# Screening crystals of three elements by longitudinal speed of sound

Question: which of 11 crystals of three elements has a longitudinal speed of sound of 4.436 km/s, within 0.100 km/s? The longitudinal speed of sound is calculated one candidate at a time with PET-OMat-S in UPET 0.3.1.

From earlier calculations, the volume per atom of each candidate is known:

| candidate | structure | volume per atom (Å³) |
|---|---|---|
| Ta3NbAl8 | P3m1 | 15.85 |
| ZrHf4N5 | Immm | 11.75 |
| Ga2FeO4 | spinel | 11.08 |
| Ga3InAs4 | P3m1 | 25.28 |
| CoNiRu2 | P-6m2 | 12.36 |
| Sc3In2N5 | I4/mmm | 12.15 |
| Ti2CoCu | P4/nmm | 13.86 |
| CoPt3Si4 | Pm | 14.38 |
| AlCoCu2 | P3m1 | 12.25 |
| InAlSb2 | R3m | 33.25 |
| MgZnTe2 | P-4m2 | 32.05 |

Earlier results for crystals of three elements show that those with a larger volume per atom mostly have a lower longitudinal speed of sound. This guides the choice of the next candidate. The search starts at InAlSb2, which gives a longitudinal speed of sound of 3.873 km/s. To bring the value up, MgZnTe2 is chosen for its smaller volume per atom (32.05 Å³). Result: 3.664 km/s. MgZnTe2 does not follow the trend in volume per atom and moves away from the target. Proceeding with the remaining candidates. To bring the value up, Ga3InAs4 is chosen for its smaller volume per atom (25.28 Å³). Result: 4.393 km/s. This crystal matches the target within the tolerance, which ends the search after three runs.